Search over share of P replaced by Sb for the density of ZnGeP2 (I-42d)

The share of P replaced by Sb giving ZnGeP2 (I-42d) a density of 5.15 g/cm³ (within 0.07 g/cm³) is sought. Each run uses PBEsol in the unnamed plane-wave code. Runs are available only at 0, 25, 50, 75 and 100 %.

The first calculation, at 25 %, gives 4.73 g/cm³. Below target, direction unknown from one point. Second run at 0 % gives 4.22 g/cm³.

Estimate by straight line: 46 %. Next run at 50 %: 5.11 g/cm³. That meets the tolerance. No further runs needed.